At what biaxial strain in the (001) plane is the density of TiAg (P4/nmm) equal to 7.92 g/cm³, within 0.01 g/cm³? PBEsol calculations in VASP give the answer. Calculations can be done at -3, -2, -1 and 0 % and at no other setting.

Starting at -1 % gives 7.86 g/cm³. The value so far is too low. Since stretching a crystal usually lowers its density, the next setting is -3 %. It gives 7.99 g/cm³. A straight line through the two latest runs points to about -1.9 %. The run at -2 %, closest to it, gives 7.92 g/cm³. This is within the tolerance of the target, so the search ends.